At which pressure does the maximum atomic spin moment of NbMnP2 (P-3m1) reach 2.094 μB, within 0.008 μB? We answer this with PBE calculations in VASP. Only a fixed set of settings can be used. These are 0, 1.5, 3 and 4.5 GPa.

Our first calculation is at 4.5 GPa. It yields 1.942 μB. The first setting lies at the end of the range. Its value is too low. So the search continues on the one side that is left, with 3 GPa. This gives 1.990 μB. A straight line through the last two runs reaches the target at about -0.2 GPa. The nearest available setting is 0 GPa. It gives 2.092 μB. This meets the target. The search is over after three runs.